### Crystals that contain copper and their mean nearest-neighbour distances: finding the one we needed

The search ran over 13 crystals that contain copper, looking for a mean nearest-neighbour distance of 2.585 Å within 0.030 Å. Candidates were calculated one after another with PET-OMat-S in UPET 0.3.1.

What we knew going in was the mean atomic mass of each candidate, shown below.

| candidate | mean atomic mass (u) |
|---|---|
| Mg4Cu4Se3S5 (R3m) | 46.79 |
| CuAgHgSiTe4 (I-4) | 113.81 |
| Cu3Ir (I4/mmm) | 95.71 |
| V2MnCuSe7 (C2) | 70.29 |
| AlCuO2 (P6_3/mmc) | 30.63 |
| ZrCuPb (P6_3/mmc) | 120.66 |
| Al4CuAg (P4/mmm) | 46.56 |
| Cs2InCuBr6 (I4/mmm) | 92.36 |
| CoCu5Sn6 (R-3) | 90.74 |
| SrCu2O2 (I4_1/amd) | 49.34 |
| CuS (P6_3mc) | 47.80 |
| NaCu4Se4 (P-3m1) | 65.90 |
| Al2Co2CuIr (P-4m2) | 71.27 |

Among crystals that contain copper, earlier results showed a higher mean atomic mass mostly going with a larger mean nearest-neighbour distance, and that guided which candidate we picked. First up was CuAgHgSiTe4. Its mean nearest-neighbour distance was 2.647 Å. Since the result was above the target, we moved to a lower mean atomic mass and took Cu3Ir (95.71 u), which gave 2.603 Å. So this was the crystal we had been looking for.